Searching crystals that contain silicon for a target band gap

Target: a band gap of 0.79 eV, within 0.10 eV, among 13 crystals that contain silicon. Candidates were calculated one by one with LDA in CP2K 2026.2.

The mean nearest-neighbour distance of each candidate is already known from earlier calculations:

```
candidate      structure  mean nearest-neighbour distance (Å)
MgSiSb2            I-42d                                2.620
SiGe          I2_12_12_1                                2.357
SiGeO4            Pmn2_1                                1.796
ZrSi2GeSn2N8          Pm                                1.821
Mg2SiSnN4          I-42m                                1.871
ZrSi3O8             P3m1                                1.629
TiSi2               Cmcm                                2.464
In4SiSnO10          Amm2                                1.955
SiGe2C             P-4m2                                2.117
Ti6AlSiC4          P-6m2                                2.183
Cd3SiGe2N6          C2/m                                2.065
Si6GeC5             P3m1                                1.909
Si3Ge6Sn2Pb           Cm                                2.450
```

Earlier results for crystals that contain silicon suggest that the band gap is mostly smaller where the mean nearest-neighbour distance is larger, and the search uses this as a guide. We began with Ti6AlSiC4, which gives 0.00 eV. The value is too low, so the next candidate, Cd3SiGe2N6, has a smaller mean nearest-neighbour distance (2.065 Å). It yields 0.84 eV. This is the crystal sought, so the search ends here.